**The band gap of crystals of four elements: a search for a set value**

Which of 10 crystals of four elements has a band gap of 2.9 eV, within 0.2 eV? We calculate the band gap for one candidate at a time, with HSE06 in VASP 6.6.1. We did not relax the structures again. They had been relaxed with r2SCAN before. Each candidate's mean atomic mass is known in advance. It is listed below.

```
candidate	structure	mean atomic mass (u)
Ba2ZrPbO6	P4/mmm	66.9
InTlTeS4	I-4	82.1
SrCaNi8Sn4	I422	76.6
ScInCu2O4	C2/m	43.9
Sc2TaNbO8	P2	41.0
HfSi2GeO8	Immm	36.3
Cs2InAgI6	Fm-3m	125.0
Ge8Te4SeS3	R-3m	79.2
Mg3CdSeS3	Amm2	45.1
Mg2GeSnP4	I-4	45.5
```

For crystals of four elements, earlier results link mean atomic mass and band gap. Where the mean atomic mass is higher, the band gap is mostly smaller. This helps us pick candidates. The search begins with HfSi2GeO8, which gives 4.5 eV. Too high. We need a higher mean atomic mass, so we take Ba2ZrPbO6 (66.9 u). It gives 2.8 eV. It is within the tolerance, so the search ends with this crystal.